The task is to find the strain along [001] under uniaxial stress at which Ti3IrSi4 (Pm) has a mean nearest-neighbour distance of 2.4849 Å, within 0.0007 Å. Each trial is a PBEsol calculation in Quantum ESPRESSO. The settings at which a run can be made are -3, -2, -1 and 0 %, and none besides.

At −1 % the calculation gives 2.4762 Å. We are below the target, but with only one point we cannot say which way to move. A run at −3 % gives 2.4851 Å.

The value is now close enough to 2.4849 Å, and no further runs are needed. To hit 2.4849 Å exactly, interpolation between the runs points to a setting of about −2.96 %.